### Reaching a chosen mean nearest-neighbour distance in SiGeP2 (single layer) by adjusting the share of Ge replaced by Sn

Using the unnamed code at the PBEsol level, we search for the share of Ge replaced by Sn that brings the mean nearest-neighbour distance of SiGeP2 (single layer) to 2.3697 Å within 0.0040 Å. Runs are available at 0, 33.3, 66.7, 83.3 and 100 % and at no intermediate values.

The first run, at 0 %, gives 2.2946 Å.

Here the first setting, taken from one end of the range, gave too low a result. Consequently, the search moves to 33.3 %, which gives 2.3104 Å.

Still short of the target after a step in the right direction, the search continues at 66.7 %, yielding 2.3300 Å.

Moving further in the same direction, we run at 83.3 % and obtain 2.3410 Å.

Further along, at 100 %, the result is 2.3694 Å.

This lies within the tolerance of the target, so the search ends after five runs.

In order of execution, the calculations discussed above are as follows.

| share replaced (%) | mean nearest-neighbour distance (Å) |
|---|---|
| 0 | 2.2946 |
| 33.3 | 2.3104 |
| 66.7 | 2.3300 |
| 83.3 | 2.3410 |
| 100 | 2.3694 |